### Maximum zone-centre phonon frequency without LO shift of WMoS4 (single layer) as a function of biaxial strain in its plane

For WMoS4 (single layer), the maximum zone-centre phonon frequency without LO shift is to be brought to 449.3 cm⁻¹, within 1.0 cm⁻¹, by choice of biaxial strain in its plane. Each run is a calculation with PBEsol in GPAW 26.7.0. The calculations are restricted to the settings 0, +1, +2 and +4 %.

A first calculation at +4 % returns 438.6 cm⁻¹. The first run lies at a limit of the range, and its result is too low. Only one direction is left. The run at +1 % gives 455.2 cm⁻¹. The linear estimate from the last two runs is about +2.1 %. The next run is at the nearest setting, +2 %, and gives 450.0 cm⁻¹. The result lies within the tolerance, and the search stops here, after three runs.